We look for a crystal among 10 iron-doped crystals that contain silicon whose change in volume per atom is -1.5 %, to within 0.1 %. Each candidate is calculated separately with PBEsol, using the unnamed plane-wave code.

For each candidate, the distance to the site's neighbours is known from previous calculations, as listed here.

| candidate | crystal structure | defect | mean distance to neighbours (Å) |
|---|---|---|---|
| Ta2Si | I4/mcm | Fe-doped, cell of 24 atoms | 2.55 |
| SiSn6O8 | F-43m | Fe-doped, cell of 60 atoms | 1.87 |
| Co3IrSi4 | R3 | Fe-doped, cell of 32 atoms | 2.53 |
| Y2Si2O7 | P2_1/m | Fe-doped, cell of 44 atoms | 1.77 |
| SiC | zinc blende | Fe-doped, cell of 54 atoms | 1.88 |
| Mn5Si3 | P6_3/mcm | Fe-doped, cell of 32 atoms | 2.65 |
| WSi2 | I4/mmm | Fe-doped, cell of 27 atoms | 2.57 |
| Ni3PdSi4 | Pm | Fe-doped, cell of 32 atoms | 2.49 |
| SiO2 | P3_221 | Fe-doped, cell of 27 atoms | 1.76 |
| CdSiP2 | I-42d | Fe-doped, cell of 40 atoms | 2.32 |

To guide the choice, we rely on a trend seen in earlier results for iron-doped crystals that contain silicon: where the distance to the site's neighbours is larger, the change in volume per atom is mostly smaller.

1. For Fe-doped SiSn6O8, the first candidate, the change in volume per atom is 0.0 %.
2. We are above the target and go to a larger distance to the site's neighbours: the calculation for Fe-doped CdSiP2, with a distance to the site's neighbours of 2.32 Å, yields -1.5 %.

That meets the target of -1.5 %, so the search stops with this crystal.